The question for FeCo9 (P-6m2) is which pressure puts its maximum atomic spin moment at 2.144 μB, allowing 0.007 μB either way. We find out with WC calculations in GPAW 26.7.0. We took the crystal structures as relaxed beforehand with PBE. The settings available for the runs were 0, 1.5, 3, 4.5 and 6 GPa, and no others.

Starting with 0 GPa, we get 2.242 μB. Because the starting setting was already at the edge of the range, a result that is too high leaves the search with only one direction to move in. Trying 1.5 GPa next gives 2.212 μB.

A linear estimate from the last two runs puts the target near 4.9 GPa, so we run at 4.5 GPa, the closest setting available, and get 2.141 μB. That is close enough to the target of 2.144 μB, and the search stops after three runs.

Below is the full list of runs from this part of the work, in chronological order.

```
pressure (GPa)	max. spin moment of an atom (μB)
0	2.242
1.5	2.212
4.5	2.141
```